### Which of the crystals of space group R3m meets the minimum direct gap requirement

We search 10 crystals of space group R3m for a minimum direct gap of 2.289 eV within 0.100 eV, running LDA in VASP on one candidate after another.

The following table gives the volume per atom of the candidates, taken from earlier calculations.

```
candidate  volume per atom (Å³)
BaSrZr2O6                14.091
ZnHgS2                   21.576
YInCdO4                  14.619
InGaZnO4                 11.370
GaBSbAs                  18.985
BaSrHf2O6                13.684
AlGa4N5                  10.934
Cd5Te4S                  31.192
BaSrTi2O6                11.975
Al2BiSb                  29.988
```

Earlier results for crystals of space group R3m show that a larger volume per atom mostly goes with a smaller minimum direct gap. This guides the choice of the next candidate.

The first candidate is YInCdO4, with a minimum direct gap of 1.080 eV. To raise the value, we pick a crystal with a smaller volume per atom, AlGa4N5 at 10.934 Å³. It gives 2.243 eV. That value meets the target, which identifies this crystal and ends the search.